For BaSi6N8 (Imm2) I look for the biaxial strain in the (100) plane at which the strain normal to the plane comes to 0.34 %, within 0.06 %, using PBE calculations in VASP. Keep in mind that the only settings I am able to compute are -1, -0.5, +0.5 and +1 %.

The first run, at −1 %, gives 0.63 %.

I have a value that is too high. Because a crystal that is stretched in a plane usually gets thinner across it, the next setting to try is −0.5 %, and it yields 0.31 %.

That meets the target 0.34 % within the tolerance, and I stop.

Interpolated between the runs, the setting for exactly 0.34 % comes to about −0.547 %.